For ZnBi2Te4 (single layer), we look for the biaxial strain in its plane that gives a film height of 10.59 Å, to within 0.02 Å. Each run is a revPBE calculation in GPAW. The choice is restricted to 0, +1.2, +2.4 and +3.6 %, since these are the only settings at which a run can be made.

Starting at 0 %, we find 10.86 Å. Starting at an end of the range gave a value that was too high. That leaves a single direction to search in, and the next choice is +1.2 %. It yields 10.72 Å. A linear estimate from the last two runs puts the target near +2.3 %. The nearest setting we can use is +2.4 %, and it gives 10.59 Å. This result lies within the tolerance, which completes the search.

For reference, every run from the steps above is collected in the following table, in the order in which it was made.

| strain (%) | height (Å) |
|---|---|
| 0 | 10.86 |
| 1.2 | 10.72 |
| 2.4 | 10.59 |